The task is to find the pressure at which the mean nearest-neighbour distance of TiCu (WC type) reaches 2.597 Å, within 0.004 Å. PBEsol calculations in VASP provide the answer. We can run calculations only at 0, 2.5, 5, 7.5 and 10 GPa.

We start at 0 GPa and obtain 2.649 Å.

The current result is too high, and pressure usually brings the atoms closer together. The search therefore tries 2.5 GPa next and obtains 2.629 Å.

The linear estimate from the last two runs puts the target near 6.5 GPa. We run the closest setting, 7.5 GPa, and get 2.594 Å.

The result lies within the tolerance, which ends the search after three runs.